**Pressure and the lattice parameter c of AlInAs2 (P-4m2)**

The target is a lattice parameter c of 5.812 Å for AlInAs2 (P-4m2), within 0.003 Å. To find the pressure that gives it, runs with PBEsol in VASP were made. Runs are restricted to 0, 0.5, 1 and 2 GPa, and no intermediate settings can be computed.

A first run at 0 GPa results in 5.874 Å. It is known that pressure usually shortens the lattice parameters. As the current value is too high, the next setting is 0.5 GPa, and it gives 5.858 Å. A straight line through the last two runs reaches the target at about 1.94 GPa. The nearest available setting is 2 GPa, which gives 5.813 Å. Since the result falls within the tolerance of the target, the search ends.